## Tuning the density of states near the Fermi level of HfN (rock salt) by varying the share of N replaced by C

Search over share of N replaced by C for HfN (rock salt), target density of states near the Fermi level 0.303 states/eV per atom within 0.009 states/eV per atom, using r2SCAN in VASP. All structures had been relaxed with PBE before these calculations. Only 0, 25, 50, 75 and 100 % are available as settings.

Run 1, at 75 %, gives 0.159 states/eV per atom. The value is below target. One run does not show which way to go, so 25 % is tried next, giving 0.252 states/eV per atom. Right direction, not far enough. Next 0 %: 0.305 states/eV per atom. That meets the target of 0.303 states/eV per atom within tolerance after three runs. Search complete. An interpolation between runs puts exactly 0.303 states/eV per atom at about 0.9 %.

All runs above are tabulated here in order of execution.

| share replaced (%) | DOS within 0.4 eV of the Fermi level (states/eV per atom) |
|---|---|
| 75 | 0.159 |
| 25 | 0.252 |
| 0 | 0.305 |